## Searching crystals that contain aluminium for a chosen bulk modulus

The target is a bulk modulus of 148.13 GPa, within 6.00 GPa, and the candidates are 13 crystals that contain aluminium. Calculations with PET-OMAD-S in UPET are run for one of them at a time.

From earlier calculations we already know the volume per atom of every candidate. They are collected here.

```
candidate       structure  volume per atom (Å³)
Al2Ga5In3Sb10          Pm                30.369
Al2B4Sb2AsP3           Cm                16.900
Al2BAs2P             Imm2                18.593
Al4SbAs3            I-42m                24.337
AlBSbP               P3m1                19.193
Al5GaN6                Pm                10.640
TiAl4Cu            P4/nmm                17.729
Al3Ga6In2SbP12         C2                21.640
Sc3AlN4            I4/mmm                10.523
AlGa2In3P6           P31m                22.779
Sc2AlN3            Cmc2_1                12.080
AlIn3Sb2P2           Pmm2                28.276
Al3Mo2             I4/mmm                15.153
```

We are guided by earlier results for crystals that contain aluminium, in which those with a larger volume per atom mostly show a lower bulk modulus.

The first candidate is Al2BAs2P, and its bulk modulus comes out as 87.78 GPa. We are below the target, so we move to a smaller volume per atom and take Sc2AlN3 (12.080 Å³). The result is 163.94 GPa. From a linear estimate based on the last two results, the target lies at a volume per atom of about 13.432 Å³. The nearest remaining candidate, Al3Mo2 with 15.153 Å³, gives 144.01 GPa. This crystal satisfies the requirement, and we can stop after three runs.